We want the biaxial strain in the (001) plane that brings the density of CaClF (P4/nmm) to 3.071 g/cm³, with a tolerance of 0.007 g/cm³. To find it, we run calculations with optB88-vdW in SIESTA at several settings. For this exercise, a calculation can be done at -3, -1.5, 0, +1.5 and +3 %, but not in between or beyond these values.

At +3 %, the first calculation gives 2.990 g/cm³. The current value is too low, and stretching a crystal usually lowers its density. Both together point to 0 % as the next setting. Running it gives 3.067 g/cm³. That is close enough to the target of 3.071 g/cm³, and we can stop.